Thickness of a film with (100) faces as a route to a target ionisation energy in CuAsS (Pnma)

The thickness of a film with (100) faces is varied until the ionisation energy of CuAsS (Pnma) comes to 4.50 eV, within 0.01 eV. The runs use r2SCAN in the unnamed plane-wave code. Relaxation of the structures was done earlier, using PBE. The search is limited to the settings 5.7, 11.4, 17.1 and 22.9 Å, since runs are possible there and nowhere else.

The first run, at 17.1 Å, gives 4.46 eV. Too low so far. To learn the direction, a second run is made at 22.9 Å, giving 4.44 eV. The direction was wrong. Going to the other side, at 11.4 Å, the calculation gives 4.50 eV. That meets the target within the tolerance, so the search finishes with three runs.

The following table gives each run in sequence, from first to last.

| thickness (Å) | ionisation energy (eV) |
|---|---|
| 17.1 | 4.46 |
| 22.9 | 4.44 |
| 11.4 | 4.50 |